The band gap of MgSiP2 (I-42d) is to reach 2.19 eV, within 0.02 eV, by a suitable choice of biaxial strain in the (001) plane. Calculations with HSE06@PBE in GPAW find it. A separate method, PBE, was used to relax the structures first. Only the settings -1.5, 0, +1.5 and +3 % can be used for runs.

Start at 0 %: the result is 2.03 eV. This is too low, and one run cannot show which way to go, so a second run is made at -1.5 %. It gives 2.18 eV. So the setting sought is -1.5 %, where the value is 2.18 eV. It took two runs to reach 2.19 eV.